Our goal is a density of 6.3 g/cm³, within 0.3 g/cm³, among 13 crystals of space group C2. We run SevenNet-0 in SevenNet on one candidate at a time. Before starting, here is the mean atomic mass of every candidate, taken as known.

```
candidate	mean atomic mass (u)
SiGe2SnO8	35.0
Al2GaP3O12	22.7
FePdSnPb3	150.4
HfCoNiSi2	70.5
Ni2Pt2RhRu	118.6
ZrHf2CN2	81.4
TiTaSi2Ge2	71.7
NaLi4ReO6	27.7
K6TaNbSe16	73.8
ZrHfO4	55.6
ZnCd6Hg3Te8Se2	126.0
AlB2BiO6	35.4
La3YTe4O4	90.0
```

Among crystals of space group C2, a higher mean atomic mass mostly goes with a higher density, according to earlier results. That helps us decide which candidate to try.

For K6TaNbSe16, the first crystal we try, the result is 3.8 g/cm³.

The value is below the target, so we go to a higher mean atomic mass. La3YTe4O4, with 90.0 u, gives 6.4 g/cm³.

With this result, the crystal we were after has been found.